Which of 9 crystals of space group C2 has a minimum direct gap of 1.940 eV, within 0.100 eV? Calculations with PBE in the unnamed code answer this, one candidate at a time. As a starting point, the following table lists the formation energy for each candidate, as known from earlier calculations.

| candidate | formation energy (eV/atom) |
|---|---|
| LaYNb2O8 | −3.15 |
| Sc4Se2SO3 | −2.37 |
| ScGaSi2O7 | −2.71 |
| Si2SnCO8 | −1.88 |
| ScAlN2 | −1.43 |
| AlInHgSe2S2 | −0.61 |
| AlInHgTe2Se2 | −0.46 |
| ScAlSi2O7 | −2.97 |
| ScInSi2O7 | −2.68 |

Earlier results for crystals of space group C2 show that those with a higher formation energy mostly have a smaller minimum direct gap. This guides the choice among the candidates.

Taking LaYNb2O8 as the first candidate, we obtain a minimum direct gap of 3.833 eV.

The value is above the target, and the next candidate is therefore Si2SnCO8, whose formation energy of −1.88 eV/atom is higher. Its result is 2.959 eV.

This is too high, so a crystal with a higher formation energy comes next: ScAlN2, whose formation energy is −1.43 eV/atom. It gives 1.938 eV.

This is the crystal that was sought, and the search ends here.